At which biaxial strain in the (0001) plane does the minimum direct gap of Sc3Al2N5 (R-3m) reach 1.41 eV, within 0.01 eV? You answer this with PBE calculations in VASP 6.6.1. All calculations use geometries relaxed beforehand with PBEsol. You can run the calculation only at -1.2, 0, +1.2 and +2.4 %.

Run one uses +1.2 % and returns 1.62 eV. The value is above the target. A single run gives no direction, so you try +2.4 % next and get 1.70 eV. Drawing a straight line through the last two results puts the target near -2.0 %. The run at -1.2 %, the nearest setting, gives 1.41 eV. That meets the target within the tolerance. The search ends here, after three runs.

Here are all the runs so far, listed in the order in which they were done.

| strain (%) | minimum direct gap (eV) |
|---|---|
| 1.2 | 1.62 |
| 2.4 | 1.70 |
| -1.2 | 1.41 |